Question: which of 13 crystals of space group P4/mmm has an electronic permittivity of 2.960, within 0.200? We calculate the electronic permittivity with LDA in VASP 6.6.1, one candidate at a time.

Known band gaps of the candidates, from earlier calculations:

| candidate | band gap (eV) |
|---|---|
| ScTaSn2O6 | 1.47 |
| BaSn2PbO6 | 1.35 |
| ScHF2 | 2.74 |
| MgZnO2 | 1.76 |
| Ca2ZrPbO6 | 2.29 |
| Sr2ZrPbO6 | 2.11 |
| Ca2ZrSnO6 | 3.67 |
| Ba2ZrPbO6 | 1.69 |
| ZrGe2SnO6 | 1.59 |
| Ca2ScTaO6 | 1.87 |
| Mg3ZnO4 | 2.80 |
| ScTaPb2O6 | 1.87 |
| Mg3ZnS4 | 0.91 |

Among crystals of space group P4/mmm, a larger band gap has mostly gone with a lower electronic permittivity in earlier results, so the search uses that. We start with Ca2ScTaO6, which gives 4.923. Above target. Next is ScHF2, with a larger band gap of 2.74 eV. Result: 2.906. That fits, so the search stops with this crystal after two runs.